Among 15 crystals that contain scandium, the one with a band gap of 1.0 eV, within 0.2 eV, is sought. The band gap is calculated for one candidate at a time with PBE in SIESTA. Known values of the mean atomic mass are collected for every candidate in the table below.

```
candidate         structure  mean atomic mass (u)
ScPdSb         half-Heusler                 91.05
LaScO3                 Pnma                 46.37
LaSc2BiO6               R32                 53.38
La2ScTiO6            P4/mmm                 46.66
ScAl2Ga2N5             C2/m                 30.84
YSc3N                 Pm-3m                 47.56
Y2ScAlN4                R3m                 38.22
LaYSc2O6              P-6m2                 41.37
Sc2ZrO5              Cmc2_1                 32.64
ScAg              CsCl type                 76.41
ScCoTe         half-Heusler                 77.16
ScGa2N3                  Cm                 37.74
ScCuS2                 P3m1                 43.16
ScAlGa6In4N12            Cm                 46.57
ScTi6W                P-6m2                 64.50
```

Earlier results for crystals that contain scandium show that those with a higher mean atomic mass mostly have a smaller band gap. This was used to guide the choice of candidates.

A first calculation is performed for La2ScTiO6 and yields a band gap of 0.0 eV.

With the result below the target, Sc2ZrO5 is selected next for its lower mean atomic mass of 32.64 u. This yields 4.3 eV.

Assuming a linear relation between the last two points, the target corresponds to a mean atomic mass of roughly 43.40 u. Among the candidates left, ScCuS2 is closest at 43.16 u, and it yields 0.9 eV.

As this value lies within the tolerance of the target, the search among the crystals was concluded with this candidate.